We search 12 boron-doped crystals that contain tin for a change in volume per atom of -3.625 %, allowing 0.200 %. The change in volume per atom of each candidate is computed separately with PBE in GPAW 26.7.0. Earlier calculations give the distance to the site's neighbours of each candidate:

```
candidate  crystal structure                     defect  mean distance to neighbours (Å)
Ge11Sn                  P3m1  B-doped, cell of 48 atoms                           2.2058
Si2Sn                  P-3m1  B-doped, cell of 24 atoms                           2.2368
Si2Ge3Sn                P3m1  B-doped, cell of 36 atoms                           2.1810
Si8Ge3Sn                P3m1  B-doped, cell of 36 atoms                           2.1115
Ge2Sn                  P-3m1  B-doped, cell of 24 atoms                           2.2288
Si3Ge2Sn                P3m1  B-doped, cell of 24 atoms                           2.2071
Si3Sn2C5                P3m1  B-doped, cell of 30 atoms                           2.0194
Si3SnC4                 P3m1  B-doped, cell of 32 atoms                           2.0660
TiSi2SnO8               Immm  B-doped, cell of 36 atoms                           1.9343
Si5GeSnC5                 R3  B-doped, cell of 24 atoms                           1.6952
Si6GeSn                P-42m  B-doped, cell of 32 atoms                           2.0905
Si5Ge6Sn                  Pm  B-doped, cell of 24 atoms                           2.1781
```

The choice is guided by earlier results for boron-doped crystals that contain tin: where the distance to the site's neighbours is larger, the change in volume per atom is mostly smaller.

The calculation for B-doped Si3SnC4, the first candidate, yields a change in volume per atom of 0.710 %. To bring the value down, the next candidate has a larger distance to the site's neighbours. This is B-doped Si2Sn at 2.2368 Å, giving -3.652 %. With this, the crystal that was looked for is found.